The search asks which of 10 crystals of three elements has a minimum direct gap of 0.443 eV, within 0.070 eV. The minimum direct gap is calculated with HSEsol in VASP, one candidate at a time. Structural relaxation was done in a separate, earlier step with rev-vdW-DF2, and the values here were computed on the resulting structures.

Before any calculation of the target property, the mean atomic mass of every candidate was already available, as listed below.

| candidate | structure | mean atomic mass (u) |
|---|---|---|
| WMoS4 | P-6m2 | 68 |
| AlSiTe | R-3m | 61 |
| ZnSnSe2 | P-6m2 | 86 |
| AlSiS | R-3m | 29 |
| Ge2Sb2Te5 | P-3m1 | 114 |
| NiPS3 | C2/m | 37 |
| GePbO2 | Cm | 78 |
| TlAuI4 | P2_1/c | 151 |
| W2SeS3 | P2_1/m | 90 |
| AlSiSe | R-3m | 45 |

Earlier results for crystals of three elements show that those with a higher mean atomic mass mostly have a smaller minimum direct gap, and this guided the choice of candidates.

1. A first calculation, for NiPS3, returns 2.725 eV.
2. That result is too high, so the next candidate is a crystal with a higher mean atomic mass: Ge2Sb2Te5, whose mean atomic mass is 114 u. It gives 0.479 eV.

That result matches the target of 0.443 eV, so this crystal is the one that was sought.